# Which of the crystals of space group I4/mmm has the wanted density

Using VASP 6.6.1 with rev-vdW-DF2, the density is calculated for one of 10 crystals of space group I4/mmm after another, until one comes within 0.3 g/cm³ of 7.9 g/cm³.

The mean atomic mass of each candidate is already known and listed below.

```
candidate    mean atomic mass (u)
Ge2C                           52
HgF                           110
HfTa3C4                        96
P                              31
PbF4                           57
InCl                           75
LiCu2P2                        39
Rb                             85
LaNi2Sn2                       99
Mg3Cu2Cl2O4                    30
```

Earlier results for crystals of space group I4/mmm show that those with a higher mean atomic mass mostly have a higher density, which helps guide the choice. The first crystal calculated is PbF4. Its density is 6.3 g/cm³. That is below the target. Next comes InCl, with a higher mean atomic mass of 75 u, and it gives 3.7 g/cm³. With InCl, the result went the wrong way. The mean atomic mass alone does not decide the outcome, and the search carries on. Since the result is below the target, a crystal with a higher mean atomic mass comes next. HgF, at 110 u, gives 9.7 g/cm³. A linear estimate based on the last two results gives a mean atomic mass of about 100 u. Since LaNi2Sn2 is nearest among those left, at 99 u, it is calculated next and gives 7.9 g/cm³. That is close enough to 7.9 g/cm³, which makes this the crystal the search was after.